# Using the pressure to bring the lattice parameter a of Ba2ZrTiO6 (Fm-3m) to a wanted value

For Ba2ZrTiO6 (Fm-3m), we look for the pressure at which the lattice parameter a comes to 8.1264 Å, allowing a deviation of 0.0080 Å. Each run uses PBE in CP2K 2026.2. Calculations are available only at the following settings: 0, 2.5, 5, 7.5 and 10 GPa.

The first run, at 0 GPa, gives 8.2813 Å. So far the result is too high. We know that pressure usually shortens the lattice parameters. Following that, the next run uses 5 GPa and yields 8.1983 Å. A straight line through the last two runs reaches the target at about 9.3 GPa. The nearest available setting is 10 GPa, which gives 8.1257 Å. The search ends at 10 GPa with 8.1257 Å, after three runs.